Calculations with LDA in VASP determine the biaxial strain in the (001) plane at which the density of NaNbO3 (Pna2_1) comes to 4.707 g/cm³, within 0.010 g/cm³. The accessible settings are limited to -1.5, 0, +1.5 and +3 %.

Starting at +3 % gives 4.589 g/cm³. Because stretching a crystal usually lowers its density, a value that is too low calls for a move to +1.5 %. That setting gives 4.700 g/cm³. This meets the target within the tolerance, and no further runs are needed.